We have 10 crystals that contain lanthanum and want one with a band gap of 4.524 eV, give or take 0.200 eV. Each candidate gets its own PBE calculation in CP2K 2026.2.

The following table collects the formation energy of each candidate, as known from earlier calculations.

| candidate | formation energy (eV/atom) |
|---|---|
| LaAl2 (cubic Laves) | -0.487 |
| LaNbInC (P6_3mc) | -0.257 |
| La3GaBr3 (Pm-3m) | -1.500 |
| LaAlO3 (I4/mcm) | -3.243 |
| La2LuYO6 (P2_1/c) | -3.442 |
| CsLaTi2O6 (P4/mmm) | -2.874 |
| La2Sn (P6_3/mmc) | -0.581 |
| LaZrTaO6 (P312) | -3.291 |
| LaCr2BO6 (R32) | -2.104 |
| LaAlSi2O7 (C2/m) | -2.936 |

For crystals that contain lanthanum, earlier results link the two properties in opposite directions: where the formation energy is higher, the band gap is mostly smaller. That pattern steers the search.

1. For La3GaBr3, the first candidate, the calculation returns 0.000 eV.
2. Since the value lies below the target, we choose La2LuYO6 for its lower formation energy, -3.442 eV/atom. Its result is 4.679 eV.

The result for La2LuYO6, 4.679 eV, meets the target, and the search ends after two runs.